For Cu3AsP (P-6m2), the question is at which pressure the lattice parameter c reaches 6.802 Å, within 0.006 Å. Calculations with MACE-MPA-0 in MACE answer it one run at a time. It helps to keep in mind that the calculations cover just 0, 2, 4 and 8 GPa, and nothing beyond these settings.

The search opens at 2 GPa, with a result of 6.764 Å.

The value so far is too low. Since pressure usually shortens the lattice parameters, the next setting to try is 0 GPa, on the side this points to. It gives 6.805 Å.

The value now falls within the accepted range around the target, so the search is complete after two runs.